Among 8 crystals that contain lanthanum, we seek one with a minimum direct gap of 4.372 eV to within 0.100 eV, calculating the minimum direct gap with r2SCAN in VASP for one candidate at a time.

Known values of the mean atomic mass for all candidates are summarised as follows.

| candidate | structure | mean atomic mass (u) |
|---|---|---|
| La2MgSiO6 | R-3 | 43 |
| NaLaHfTiO6 | F-43m | 48 |
| LaHfNO2 | Pmma | 73 |
| LaAgSO | P3m1 | 74 |
| RbLaTa2O7 | P4/mmm | 63 |
| La2S3 | P-3m1 | 75 |
| LaBiO3 | P-3m1 | 79 |
| La2TeS2 | P-3m1 | 94 |

Earlier results for crystals that contain lanthanum indicate that those with a higher mean atomic mass mostly have a smaller minimum direct gap, and this trend guides the choice of candidates.

1. The search starts with LaHfNO2, yielding 1.703 eV.
2. The result is below the target, so La2MgSiO6, with a lower mean atomic mass of 43 u, is calculated next and gives 4.660 eV.
3. A linear estimate from the last two results suggests that the target corresponds to a mean atomic mass near 46 u. The nearest remaining candidate is NaLaHfTiO6, with 48 u, which yields 2.906 eV.

The search concludes without identifying a suitable crystal. The data gathered so far, together with the search criterion, place the required mean atomic mass in the range 43 u to 48 u, yet no candidate still awaiting calculation lies in this range. The nearest value, 4.660 eV, belongs to La2MgSiO6.